## Searching films with (10-10) faces for a given surface energy

Target: surface energy equal to 3.796 J/m² within 0.100 J/m², among 14 films with (10-10) faces. Method PBEsol, code Quantum ESPRESSO, one candidate per run. Earlier calculations give the following mean nearest-neighbour distances for the candidates:

| candidate | crystal structure | film | mean nearest-neighbour distance (Å) |
|---|---|---|---|
| BaZnO2(10-10) | P3_121 | 11.9 Å | 2.07 |
| CuAuSb2(10-10) | P-3m1 | 3.7 Å | 2.62 |
| KSnAs(10-10) | P6_3mc | 10.7 Å | 2.87 |
| Zn2SeS(10-10) | P6_3mc | 6.7 Å | 2.28 |
| TaCrC2(10-10) | R-3m | 3.6 Å | 2.02 |
| Ti3CN2(10-10) | P-3m1 | 10.4 Å | 2.00 |
| Zr2HfN3(10-10) | P-3m1 | 11.1 Å | 2.16 |
| Li3N(10-10) | P6/mmm | 12.5 Å | 2.00 |
| TiMoC2(10-10) | R-3m | 4.4 Å | 1.98 |
| Pt2Si(10-10) | P-62m | 16.9 Å | 2.41 |
| Zr2CN(10-10) | R-3m | 4.7 Å | 2.11 |
| CaHgSb(10-10) | P-62m | 20.7 Å | 3.03 |
| TiPdGe(10-10) | P-62m | 18.9 Å | 2.54 |
| CsCdBr3(10-10) | P6_3/mmc | 19.8 Å | 2.95 |

Previous results for films with (10-10) faces say that a larger mean nearest-neighbour distance mostly means a lower surface energy, at least within this group. The search relies on that.

CsCdBr3(10-10) first: 0.080 J/m². Too low, so next a crystal with a smaller mean nearest-neighbour distance: TiMoC2(10-10) (1.98 Å), which gives 3.769 J/m². That is close enough to 3.796 J/m² to be within the tolerance, so this crystal is the one sought.